Finding the pressure that gives Ti2TaNbN4 (P2/m) a wanted lattice parameter b

Our aim is to tune the pressure until the lattice parameter b of Ti2TaNbN4 (P2/m) equals 2.9973 Å within 0.0020 Å, with every step computed using PET-OMAD-S in UPET 0.3.1. Runs can be made at 0, 4, 8 and 12 GPa, but not at values in between or beyond these.

The search opens with a run at 0 GPa, and the result is 3.0276 Å. The result up to this point is too high. It is known that pressure usually shortens the lattice parameters, so the setting has to be shifted accordingly, and with 8 GPa the calculation gives 2.9976 Å. This meets the target of 2.9973 Å within the tolerance, and so the search is finished.